Out of 15 crystals that contain indium, we look for one with a band gap of 0.60 eV, within 0.09 eV, and compute the band gap one candidate at a time with AM05 in VASP. We don't relax the structures in these runs. That step uses PBEsol, a different method, and happens first.

The table gives the mean atomic mass of each candidate, which we know from the start:

| candidate | mean atomic mass (u) |
|---|---|
| Al4GaIn3O12 (R3) | 35.7 |
| GaInAsN (Pmc2_1) | 68.4 |
| Y3Ga2InN6 (P3m1) | 50.4 |
| LuInTe2 (I4/mcm) | 136.2 |
| Zr2InCoAu (Cmmm) | 110.6 |
| Li3GaIn (R3m) | 41.1 |
| AlGaIn2O6 (Cm) | 42.2 |
| ScAlGa4In2Se12 (P1) | 76.4 |
| AlGaIn2O6 (R3) | 42.2 |
| In2Ag2Sn (Cm) | 112.8 |
| AlGaIn2N4 (P2_1) | 47.8 |
| GaInSb2 (Cm) | 107.0 |
| In4Ni3Cu2Ag2Pd5 (Cm) | 94.4 |
| Al2InN3 (P6_3mc) | 35.1 |
| InCuO2 (R-3m) | 52.6 |

Here the mean atomic mass helps us. For crystals that contain indium, earlier results show that a higher mean atomic mass mostly means a smaller band gap, so we pick candidates accordingly. We begin with GaInSb2 and get 0.00 eV. Since we're below the target, we try ScAlGa4In2Se12, with its lower mean atomic mass of 76.4 u. It gives 0.64 eV. So this is the crystal we are looking for, and we stop after two runs.